Which of the crystals that contain cobalt has the wanted density

Among 15 crystals that contain cobalt, the aim is one with a density of 8.482 g/cm³, within 0.300 g/cm³. Candidates are calculated one after another with EAM in LAMMPS 22 Jul 2025. The mean atomic mass of each candidate is already known and is listed below.

```
candidate    structure  mean atomic mass (u)
Co4PdPt           R-3m                 89.54
Fe2Co5Ni        P4/mmm                 58.13
CoNi6Pt           R-3m                 75.77
Fe2CoNi3Pd2       Pmm2                 69.94
CoCu5            P-3m1                 62.78
CoNiCu              C2                 60.39
Al5CoNi4        P4/mmm                 42.86
Fe3Co4Ni5       P4/mmm                 58.06
Co11Pd3           P3m1                 69.11
Fe3CoNi5Pt3       Pmmm                 92.10
CoNi6Pt7          C2/m                126.90
CoNi2Pd            R3m                 70.68
Co2PdPt           Cmmm                104.84
Co2Ni2PdPt3       Pmm2                115.86
Co2Ni4PdPt        P2/m                 81.77
```

The choice of candidates rests on earlier results for crystals that contain cobalt: those with a higher mean atomic mass mostly have a higher density.

1. For Co2PdPt, the first candidate, the result is 13.443 g/cm³.
2. The value is too high, so a lower mean atomic mass is needed. CoCu5, at 62.78 u, gives 8.905 g/cm³.
3. The last two results give a linear estimate of about 58.86 u for the mean atomic mass. Among the remaining candidates, Fe2Co5Ni is nearest at 58.13 u. It gives 8.607 g/cm³.

This is the crystal I was looking for, so the search ends here.